Target: a density of 11.59 g/cm³ for Ta2WMo3C6 (Cm), within 0.01 g/cm³. Variable: strain along [001] under uniaxial stress. Method: PET-OMat-S in UPET 0.3.1. Runs can be made only at 0, +1.5, +3 and +4.5 %. Settings in between cannot be run.

At 0 %, the first run gives 11.63 g/cm³.
Because stretching a crystal usually lowers its density and the current value is too high, the next setting to try is +1.5 %. This yields 11.59 g/cm³.
The tolerance is met. The search stops here.